Which of the crystals that contain aluminium meets a target effective hole mass

Calculations with PBE in Elk 10.4.9 search 10 crystals that contain aluminium for an effective hole mass of 0.667 mₑ, within 0.020 mₑ, one candidate at a time.

The table below collects the minimum direct gap of every candidate, taken from earlier calculations.

```
candidate    structure  minimum direct gap (eV)
Al2SbAs          P-4m2                      0.7
ScAlN2            R-3m                      2.6
ScAlN2          P4/mmm                      0.7
AlN           wurtzite                      4.1
AlAs       zinc blende                      1.8
LiAlO2            R-3m                      6.3
Al4Sb3As         P-43m                      0.9
AlP        zinc blende                      3.1
Al3SbAsP          P3m1                      0.6
Al4As3P          P-43m                      1.4
```

Earlier results for crystals that contain aluminium show that those with a larger minimum direct gap mostly have a larger effective hole mass, and this guides the choice of the next candidate. First in line is AlAs, with a calculated effective hole mass of 0.226 mₑ. Too low, so we pick a crystal with a larger minimum direct gap. The choice is AlP, at 3.1 eV, which gives 0.348 mₑ. Since the value is too low, the search moves to AlN, whose minimum direct gap is larger at 4.1 eV. Its result is 0.657 mₑ. With this result, the search has found the crystal it looks for.